A series of PBEsol calculations with Quantum ESPRESSO 7.5 was used to identify the strain along [100] under uniaxial stress at which the isotopically pure lattice thermal conductivity at 300 K of Al2GaN3 (I4/mmm) comes to 25.0 W/(m K), within 0.4 W/(m K). Calculations are available only at the following settings: 0, +1, +2 and +3 %.

At 0 %, the calculation gives 27.5 W/(m K). Since the initial calculation was performed at the extreme setting and already exceeded the target, the search could continue in one direction only. The setting +1 % was examined next and yielded 25.1 W/(m K). With the target of 25.0 W/(m K) reproduced within the tolerance, the search is complete.